Question: which of 10 crystals of four elements reaches a band gap of 2.8 eV, within 0.1 eV? Candidates are taken one by one and calculated with LDA in Quantum ESPRESSO. Structural relaxation was done first, with PBEsol, and the calculations here were run on the resulting structures. We already have the mean atomic mass for all candidates, as listed here.

| candidate | mean atomic mass (u) |
|---|---|
| Al2GaIn3N6 (P31m) | 46.02 |
| Zr3Si2GeN8 (Pm) | 36.75 |
| ZnIn4CdO8 (F-43m) | 54.65 |
| LiGaAs2O7 (C2) | 30.77 |
| NaLiAs2Se4 (Cm) | 61.96 |
| NiCuAuSn (F-43m) | 109.48 |
| ZrMoCS (P-6m2) | 57.81 |
| Li2TaOsO6 (R3) | 48.11 |
| Ga3AsP2O12 (C2) | 29.89 |
| Li2TaOsS6 (R3) | 57.74 |

To choose among the candidates, we use what earlier results show for crystals of four elements: a higher mean atomic mass mostly comes with a smaller band gap.

First calculated: Li2TaOsS6, giving 0.0 eV.

Since the value lies below the target, we take LiGaAs2O7, whose mean atomic mass is lower at 30.77 u. Its result is 2.8 eV.

This crystal is the one that was looked for, so the search stops here.